Finding a target ionisation energy among films that contain tellurium

The target is an ionisation energy of 5.51 eV, with a tolerance of 0.01 eV, among 8 films that contain tellurium. Each candidate is calculated separately with PBE+D3 in SIESTA.

Earlier calculations already provide the band gap of all candidates:

| candidate | crystal structure | film | band gap (eV) |
|---|---|---|---|
| ZnCdTeSe(11-20) | R3m | 6.4 Å | 1.641 |
| ZnTe(11-20) | wurtzite | 8.7 Å | 2.309 |
| MgZnTe2(11-20) | P3m1 | 4.4 Å | 3.059 |
| CdHgTeS(11-20) | R3m | 4.4 Å | 1.821 |
| Zn3Te2S(10-10) | – | 11 Å, S at the surface | 1.629 |
| Mg2Zn3Te5(010) | R3m | 4.4 Å | 2.833 |
| ZnHg2Te3(010) | Imm2 | 20.6 Å | 0.625 |
| Zn3Te2Se(10-10) | – | 11 Å, Se at the surface | 1.792 |

Among films that contain tellurium, a larger band gap has mostly gone with a higher ionisation energy in earlier results, so the next candidate is chosen accordingly.

For ZnCdTeSe(11-20), the first candidate, the result is 5.42 eV. The result is below the target, so I moved to a crystal with a larger band gap, namely CdHgTeS(11-20) at 1.821 eV. It gives 5.51 eV. That matches the target within the tolerance, so the search stops with this crystal.